## Dependence of the strain normal to the plane of TiCu (P4/nmm) on biaxial strain in the (110) plane

Calculations with EAM, performed in LAMMPS 22 Jul 2025, were used to establish at which biaxial strain in the (110) plane the strain normal to the plane of TiCu (P4/nmm) came to −1.51 % within a tolerance of 0.20 %. Only the settings -3, -1.5, +1.5 and +3 % were accessible to the calculations.

A first calculation was carried out at −3 % and gave 1.99 %. The current value was too high, and because a crystal that is stretched in a plane usually gets thinner across it, the search turned to the side this implied. At +1.5 % the result was −0.99 %. The last step had gone in the right direction but not far enough, so the next run was made further on, at +3 %. It gave −1.98 %. No available setting met the tolerance. The target, −1.51 %, fell between the results at +1.5 % and +3 %, and of these +3 % came nearest, giving −1.98 %. Linear interpolation between them suggested a setting of about +2.3 %.